Calculations with PET-OMat-S in UPET serve to find the share of Cu replaced by Au that brings the lattice parameter a of NiCu (R-3m) to 2.5674 Å, to within 0.0030 Å. Calculations are available only at 0, 6.25, 12.5 and 25 %, so the answer must be chosen from these settings.

The first run, at 0 %, gives 2.5028 Å.

The opening run, at the outermost setting, returned a value that is too low. The remaining candidates all lie on one side of it, so 6.25 % follows, with a result of 2.5190 Å.

From a linear estimate based on the last two runs, the target should lie near 24.9 %. The run at 25 %, the nearest available setting, gives 2.5666 Å.

This agrees with the target of 2.5674 Å within the tolerance, so the search ends after three runs.